The question here is which strain along [1-100] under uniaxial stress brings the volume per atom of ScAlO3 (R3c) to 9.81 Å³ within 0.01 Å³, and we address it with PBEsol in the unnamed code. Only the settings -1, 0, +1 and +2 % were available for the calculations, and any answer must be drawn from them.

A first calculation at 0 % gives 9.74 Å³.

The value so far was too low. Because stretching a crystal usually gives it more volume, the next run used +1 %, which gave 9.77 Å³.

Drawing a straight line through the last two results places the target near +2.3 %. The run at +2 %, the nearest possible setting, gives 9.81 Å³.

This lies within the tolerance, so the search ends here.